## Screening crystals of space group Fm-3m for a target refractive index

The question is which of 8 crystals of space group Fm-3m has a refractive index of 2.210, within 0.040. I answer it by calculating the candidates one after another with PBEsol in VASP. Here are the known values of the band gap for the candidates, taken from earlier calculations.

```
candidate   band gap (eV)
SrTi2PbO6             1.9
Rb2LaAgCl6            3.3
Ba2CdWO6              3.0
Ba2LuTaO6             3.3
CaWPb2O6              2.3
YScF6                 6.8
In2SiF6               3.6
Tl2AgBiCl6            1.5
```

For crystals of space group Fm-3m, the refractive index is mostly lower where the band gap is larger, according to earlier results. This guided my choice.

Starting with In2SiF6, I get 1.735 for the refractive index. The value is too low. So the next pick is SrTi2PbO6, whose band gap is smaller, at 1.9 eV. It gives 2.737. Drawing a straight line through the two latest results suggests a band gap of roughly 2.8 eV. The closest remaining crystal is Ba2CdWO6, at 3.0 eV, which yields 2.203. This is the crystal I was looking for, so the search ends after three runs.